**The biaxial strain in the (001) plane that gives NiPdGe2 (P2_1/c) a chosen volume per atom**

At which biaxial strain in the (001) plane does the volume per atom of NiPdGe2 (P2_1/c) reach 15.311 Å³? A deviation of 0.010 Å³ is allowed. The runs use SevenNet-0 in SevenNet 0.13.0. The settings at which a calculation may be performed are restricted to -1.5, 0, +1.5 and +3 %.

Start at 0 %. The result is 15.134 Å³.

So far the result was too low. It is known that stretching a crystal usually gives it more volume. That pointed to +3 % as the next setting. The run gave 15.306 Å³.

This is within the tolerance. The search ends here.